Determination of the biaxial strain in the (0001) plane that sets the density of states near the Fermi level of VSnSe2S2 (P3m1)

The aim is to find the biaxial strain in the (0001) plane at which VSnSe2S2 (P3m1) has a density of states near the Fermi level of 0.436 states/eV per atom, within 0.006 states/eV per atom. The density of states near the Fermi level is calculated with LDA in SIESTA. Runs are possible only at the following settings: -1.6, -0.8, 0, +0.8 and +1.6 %.

The first run, at -0.8 %, gives 0.405 states/eV per atom. The result falls short of the target, and one run gives no direction. The second run, at 0 %, yields 0.435 states/eV per atom. That lies within the tolerance, so no further run is needed. Total: two runs.